The biaxial strain in the (010) plane at which the density of SiGe (Cm) reaches 4.068 g/cm³, within 0.008 g/cm³, was determined from PET-MAD-S 1.6 calculations performed with UPET. No runs are possible at settings other than -3, -2, -1 and 0 %.

At 0 %, a value of 3.907 g/cm³ was obtained.

The value obtained so far was too low. Since stretching a crystal usually lowers its density, the search moved to -2 %, which gave 4.014 g/cm³.

A linear estimate based on the last two results places the target near -3.0 %. The closest available setting is -3 %, at which 4.071 g/cm³ was obtained.

The target of 4.068 g/cm³ is thus met within the tolerance, and the search was concluded after three runs.

The runs described above are summarized below in chronological order.

```
strain (%),density (g/cm³)
0,3.907
-2,4.014
-3,4.071
```